Our goal was a density of 14.930 g/cm³, within 0.030 g/cm³, for Ta2CoRu (P4/mmm). The question was which pressure gave this, and we found out by calculation with PBEsol in VASP. We could only run calculations at 0, 4, 8 and 12 GPa, so we limited the search to these settings.

The first run, at 0 GPa, gave 14.709 g/cm³. At this point the value was too low. We knew that pressure raises the density, so we chose 4 GPa as the next setting, on the side that this pointed to. It gave 14.937 g/cm³. This met the target of 14.930 g/cm³ within the tolerance, so we stopped. Interpolating between the runs, we estimated that exactly 14.930 g/cm³ would be reached at about 3.88 GPa.